**The density of GaP (zinc blende) as a function of share of P replaced by As**

I now ask what share of P replaced by As brings the density of GaP (zinc blende) to 4.5 g/cm³, allowing a tolerance of 0.1 g/cm³. To find out, I carried out a series of PBE calculations in GPAW. The available data are limited to the settings 0, 25, 50, 75 and 100 %.

The run at 25 %, with which I began, gives 4.2 g/cm³.
As the value is too low and its dependence on the setting is not yet known, I made a second run at 0 %. It gives 3.9 g/cm³.
From the last two runs, a linear estimate puts the target at roughly 50 %. At 50 %, the nearest available setting, the result is 4.5 g/cm³.
This meets the target of 4.5 g/cm³ within the tolerance, which concludes the search.